I searched 10 crystals that contain cobalt for one with a Debye temperature of 335.21 K, allowing 4.00 K either way. The Debye temperature of each candidate came from a separate EAM calculation in LAMMPS 22 Jul 2025. For each candidate, the mean atomic mass is already known, as listed below.

```
candidate	structure	mean atomic mass (u)
Co6NiPd	Pmn2_1	64.84
CoNiPt2	Pmmm	126.95
CoNi4Pd5	P-6m2	82.58
Ti4CoNiCu2	P2_1/m	54.52
Ti4CoNiCu2	P4mm	54.52
CoAg3	Pmm2	95.64
CoAg2	I4/mmm	91.56
CoCu	P4/nmm	61.24
Co3Pd	Cu3Au type	70.80
FeCo2Ni	P4mm	58.10
```

The choice is guided by earlier results for crystals that contain cobalt: in those, a higher mean atomic mass mostly came with a lower Debye temperature.

Starting with CoAg3, the calculated Debye temperature is 265.65 K.

Too low, so the next choice is a crystal whose mean atomic mass is lower. That is FeCo2Ni, at 58.10 u, and it comes out at 388.09 K.

A linear estimate from the last two runs gives a mean atomic mass of roughly 74.31 u. The nearest crystal still available is Co3Pd (70.80 u), with a result of 358.96 K.

From a linear estimate based on the last two results, a mean atomic mass of about 81.15 u is needed. Among the remaining crystals CoNi4Pd5, at 82.58 u, is nearest to that. It gives 303.09 K.

So the search ends here with no hit. It is worth seeing how that conclusion is reached. The results and the guiding rule together say the wanted crystal should have a mean atomic mass between 70.80 u and 82.58 u, and when I checked the candidates we had not run yet, none of them fell between those values. The closest result was Co3Pd's, at 358.96 K.